Using PBE in VASP, runs on Ga4GeO8 (C2/m) are made at several values of pressure until the lattice parameter c comes to 9.4926 Å, within 0.0040 Å. Only the settings 0, 3, 6 and 12 GPa were available for the calculations.

Starting at 0 GPa, the calculation yielded 9.5328 Å. The present result is too high, and because pressure usually shortens the lattice parameters, the appropriate side of the range is clear. The next run, at 6 GPa, returned 9.4644 Å.

A straight line through the last two runs reaches the target at about 3.5 GPa. The nearest available setting, 3 GPa, gave 9.4922 Å. The target is thus met within the tolerance, and the search concludes.